Target: a shear modulus of 90.8 GPa, within 4.0 GPa. Candidates: 12 crystals that contain hafnium. Each is calculated in turn with PET-OMat-S in UPET.

Known formation energy, taken from earlier calculations, per candidate:

| candidate | structure | formation energy (eV/atom) |
|---|---|---|
| Zr2HfCN2 | I4/mmm | -1.5763 |
| Zr5HfN6 | P-6m2 | -1.7688 |
| Hf2TaSiC2 | P3m1 | -0.8129 |
| Hf6AlSn | Pm-3 | -0.1791 |
| HfTiPd6 | P4/mmm | -0.7614 |
| ZrHfTi2Si8 | C222 | -0.4974 |
| HfTa4NbC4 | C2/m | -0.7075 |
| ZrHf2C2N | P3m1 | -1.3156 |
| HfTiVN3 | I4mm | -1.5300 |
| HfNbSi | Ima2 | -0.6557 |
| ZrHf3Pt4Ge4 | P-43m | -0.9818 |
| HfIrSi | P-62m | -1.0550 |

For crystals that contain hafnium, earlier results indicate that the shear modulus is mostly lower where the formation energy is higher. The search uses this to decide which candidate to try.

Zr5HfN6 is calculated first. It gives 138.4 GPa. That is too high. So the next candidate has a higher formation energy: HfIrSi, with -1.0550 eV/atom. It gives 102.8 GPa. A linear estimate from the last two results gives a formation energy of about -0.8144 eV/atom. The nearest candidate left is Hf2TaSiC2 (-0.8129 eV/atom). Result: 122.0 GPa. For Hf2TaSiC2, the value moved the wrong way. The formation energy is not the only factor. The search goes on. To bring the result down, the next candidate is ZrHfTi2Si8, whose formation energy of -0.4974 eV/atom is higher. It gives 90.4 GPa. This crystal meets the target. Done.